# CdCuAgSiTe4 (I-4): mean nearest-neighbour distance against biaxial strain in the (001) plane

Question: at which biaxial strain in the (001) plane does the mean nearest-neighbour distance of CdCuAgSiTe4 (I-4) reach 2.621 Å, within 0.001 Å? Calculations with HSE06 in VASP 6.6.1 answer it. Runs are possible only at -0.8, 0, +0.8 and +1.6 %.

Starting at -0.8 % gives 2.611 Å.

The current result is too low. This points to +0.8 %, because stretching a crystal usually moves its atoms apart, and the run at +0.8 % gives 2.621 Å. That is close enough to the target of 2.621 Å, and the search stops after two runs.